Biaxial strain in the (0001) plane required for a target mean nearest-neighbour distance in GaBAs2 (R3m)

At which biaxial strain in the (0001) plane does GaBAs2 (R3m) have a mean nearest-neighbour distance of 2.1819 Å, within 0.0020 Å? This is determined with PET-OMAD-S calculations in UPET. Calculations can be set up at -1.5, 0, +1.5 and +3 % and at no other settings.

The first run, at 0 %, gives 2.1725 Å. The current value is too low, and stretching a crystal usually moves its atoms apart. The search therefore moves to +1.5 %. The result there is 2.1831 Å. The result lies within the tolerance, and no further runs are needed.